This search determines the uniaxial strain along z that brings the pressure of Zr (hcp) to 1.1 GPa (tolerance 0.2 GPa). Each run is a PBE calculation in the unnamed code. Runs are available only at -3, -2.5, -2, -1.5, -1, -0.5, +0.5, +1, +1.5 and +2.5 %.

A first calculation at +2.5 % yields -2.3 GPa. The result so far is too low. Since stretching a crystal lowers the pressure in it, the next run uses +1 %, which gives -1.0 GPa.

From the last two runs, a straight line places the target at roughly -1.42 %, so the nearest available setting, -1.5 %, is run next and gives 1.5 GPa. The last two results, joined by a straight line, point to about -1.10 %. We run the nearest available setting, -1 %, and obtain 1.0 GPa. The search is complete after four runs, since this value is within the tolerance.